## Solution: choosing among crystals that contain antimony by effective electron mass

Problem: which of 12 crystals that contain antimony has an effective electron mass of 0.339 mₑ, to within 0.010 mₑ? We calculate the effective electron mass with GLLB-SC in GPAW, one candidate at a time. We did not relax the structures again, since they had already been relaxed with r2SCAN. Previous calculations have already given the minimum direct gap of all candidates, summarised below.

\begin{tabular}{lrr}
\hline
candidate & structure & minimum direct gap (eV) \\
\hline
GaAlSb2 & R3m & 0.6 \\
Na3SbS4 & I-43m & 3.7 \\
B2SbAs & R3m & 1.6 \\
B3SbAs2 & Imm2 & 1.8 \\
BSb & zinc blende & 2.8 \\
Ba2BiSbO6 & Fm-3m & 4.3 \\
K3Sb & P6\_3/mmc & 2.4 \\
Na3Sb & P6\_3/mmc & 1.9 \\
Cs2AgSbCl6 & Fm-3m & 3.4 \\
K3Sb & Fm-3m & 2.8 \\
InAlSb2 & P3m1 & 0.9 \\
SrSbH & R3m & 2.2 \\
\hline
\end{tabular}

Among crystals that contain antimony, a larger minimum direct gap has so far mostly gone with a larger effective electron mass. This guides the choice of the next candidate.

1. Our first candidate, B3SbAs2, gives 0.294 mₑ.
2. The result is below target, so Na3Sb, with a larger minimum direct gap of 1.9 eV, is next. It gives 0.152 mₑ.
3. The value for Na3Sb departs from the target, contrary to the guide. The minimum direct gap is evidently not the only thing that matters, so we keep searching. As the value falls short of the target, the next candidate is chosen with a larger minimum direct gap. This is BSb (2.8 eV), which yields 0.337 mₑ.

This crystal matches the target of 0.339 mₑ, and the search ends after three runs.